At what biaxial strain in the (111) plane does the mean nearest-neighbour distance of AlN (rock salt) come to 2.034 Å, within 0.002 Å? The runs below, done with PBEsol in VASP 6.6.1, answer this. Keep in mind that we can run it at -2, -1, 0, +1 and +2 %, and at no other setting.

Starting at +2 %, the result was 2.047 Å. The value so far is too high. Since stretching a crystal usually moves its atoms apart, the next setting belongs on the side that corrects this, so I tried +1 %, which gives 2.035 Å. This result is close enough to 2.034 Å, so no further runs are needed. The search took two runs in total.